### Tuning the band gap of Al4GaInN6 (P3m1) through the biaxial strain in the (0001) plane

To find the biaxial strain in the (0001) plane at which Al4GaInN6 (P3m1) attains a band gap of 2.651 eV, within 0.007 eV, we performed a series of HSE06@PBE calculations with GPAW. The structures entering the calculations were taken from an earlier relaxation with PBEsol. Since runs are possible only at -0.75, 0, +0.75 and +1.5 %, the answer is restricted to these values.

We began at -0.75 %, where the calculation yields 2.559 eV. The opening run used an extreme setting and fell short of the target. This left settings on only one side to test, so 0 % was tried next and yielded 2.613 eV. A straight line through the last two results reaches the target at about +0.53 %. The nearest available setting is +0.75 %, which gives 2.655 eV. This value lies within the tolerance, so the search was complete after three runs.